Matching a target band gap among crystals that contain sulfur

The aim is to find, among 16 crystals that contain sulfur, one with a band gap of 0.545 eV, to within 0.100 eV. Candidates are calculated one after another with PBE, using GPAW 26.7.0 with local orbitals. Structural relaxation was done first, with PBEsol, and the calculations here were run on the resulting structures.

The table below gives the known mean atomic mass of each candidate.

\begin{tabular}{lr}
\hline
candidate & mean atomic mass (u) \\
\hline
VGaS4 (Cmmm) & 41.5 \\
ZrTiS4 (P2\_1/m) & 44.6 \\
Be4TeS3 (P-43m) & 32.5 \\
ZnS (zinc blende) & 48.7 \\
HgS (P6\_3mc) & 116.3 \\
Na2Zn2S3 (P2\_1/c) & 39.0 \\
Mg5Cd3S8 (P-42m) & 44.7 \\
Be2TeS (P-4m2) & 44.4 \\
MgAu2SnS4 (I-4) & 83.1 \\
MgAg2SnS4 (I-4) & 60.9 \\
MgCu2SnS4 (I-4) & 49.8 \\
FeSbS (P2\_1/c) & 69.9 \\
Pb2SeS (P4/mmm) & 131.4 \\
TaVS5 (I4mm) & 56.0 \\
Mg3Zn2CdS6 (P3m1) & 42.4 \\
CdHgS2 (P-4m2) & 94.3 \\
\hline
\end{tabular}

For crystals that contain sulfur, earlier results suggest that mean atomic mass and band gap move in opposite directions: a higher mean atomic mass usually means a smaller band gap. This is how the candidates are chosen.

First calculated: Be2TeS, giving 3.028 eV. That is above the target, so the next candidate has a higher mean atomic mass: HgS, at 116.3 u. It gives 0.000 eV. The linear estimate from the last two results is a mean atomic mass of about 103.4 u. The closest remaining candidate is CdHgS2 (94.3 u). It gives 0.318 eV. Through the last two results a straight line suggests a mean atomic mass near 78.6 u. MgAu2SnS4, at 83.1 u, is the nearest of the remaining candidates and gives 0.000 eV. Against expectation, the result for MgAu2SnS4 is further off. So more than the mean atomic mass matters, and we keep searching. Since the value lies below the target, we take FeSbS, whose mean atomic mass is lower at 69.9 u. Its result is 0.610 eV. Since this lies within the tolerance, the search ends with this crystal.